Finding a wanted ionisation energy among sheets that contain boron

Among 8 sheets that contain boron, one with an ionisation energy of 6.0 eV is sought. The tolerance is 0.1 eV. Candidates are calculated one after the other with rev-vdW-DF2 in VASP.

For each candidate, the mean nearest-neighbour distance is known from previous calculations. The table collects these values.

| candidate | form | mean nearest-neighbour distance (Å) |
|---|---|---|
| B2O3 | 3 layers | 1.374 |
| B2SeC | 3 layers | 1.745 |
| B2AsN | single layer | 1.600 |
| B3P2N | 2 layers | 1.595 |
| BAs | 2 layers | 1.956 |
| BN | turned 180°, B over B | 1.449 |
| BP | parallel, B over B | 1.853 |
| InB2N3 | 2 layers | 1.568 |

Earlier results for sheets that contain boron show a trend. Those with a larger mean nearest-neighbour distance mostly have a lower ionisation energy. This guides the choice. The rule applies only to sheets that contain boron.

B2O3 is calculated first. Its ionisation energy is 7.3 eV. The result is too high. Next comes B2AsN, with a larger mean nearest-neighbour distance of 1.600 Å. Its value is 5.3 eV. A straight line through the last two results puts the target at a mean nearest-neighbour distance of about 1.521 Å. Of the remaining candidates, InB2N3 comes nearest, at 1.568 Å. It gives 5.7 eV. Too low. The next pick is BN, whose mean nearest-neighbour distance is smaller, at 1.449 Å. The result is 6.0 eV. It matches the target of 6.0 eV. The search stops after four runs.